Calculations with PBE, carried out in GPAW 26.7.0 for one candidate after another, are used to find which of 14 point defects in crystals that contain arsenic has a defect formation energy of 1.286 eV within 0.100 eV. Earlier calculations give the maximum shift of a host atom of each candidate, as listed in the following table.

| candidate | crystal structure | defect | max. shift of a host atom (Å) |
|---|---|---|---|
| Al2AsP | P-4m2 | Al-on-As antisite, cell of 32 atoms | 0.170 |
| LiGaAsI | R3m | Ga interstitial, cell of 29 atoms | 0.402 |
| Ga2SbAs | P3m1 | As vacancy, cell of 35 atoms | 2.544 |
| FeAs2 | Pnnm | Fe vacancy, cell of 23 atoms | 0.105 |
| GaIn3As4 | P-43m | In-on-As antisite, cell of 32 atoms | 0.137 |
| Al5AsP4 | I-4 | Al-on-As antisite, cell of 40 atoms | 0.167 |
| Ga4Sb3As | Amm2 | As vacancy, cell of 31 atoms | 0.636 |
| GaAs | zinc blende | Ga interstitial, cell of 33 atoms | 0.122 |
| AlGaIn2As4 | Pmm2 | As-on-In antisite, cell of 32 atoms | 0.039 |
| GaInAs2 | P3m1 | As-on-In antisite (site 2 of 2), cell of 32 atoms | 0.035 |
| CaIn2As2 | P6_3/mmc | Li interstitial, cell of 31 atoms | 0.101 |
| In2AsP | R3m | As vacancy (site 1 of 2), cell of 31 atoms | 0.214 |
| Al2In4Sb3As3 | Cm | Sb vacancy (next to 4 In), cell of 23 atoms | 0.727 |
| Ba3AlAs3 | Cmce | As-on-Al antisite, cell of 28 atoms | 0.163 |

Earlier results for point defects in crystals that contain arsenic show that those with a larger maximum shift of a host atom mostly have a higher defect formation energy. This trend guides the choice of candidates. We begin with the As-on-In antisite in AlGaIn2As4, which gives 1.565 eV. Since the value exceeds the target, the search moves to the As-on-In antisite in GaInAs2, whose maximum shift of a host atom of 0.035 Å is smaller. Its result is 1.345 eV. With this result inside the tolerance, the search among the crystals stops here.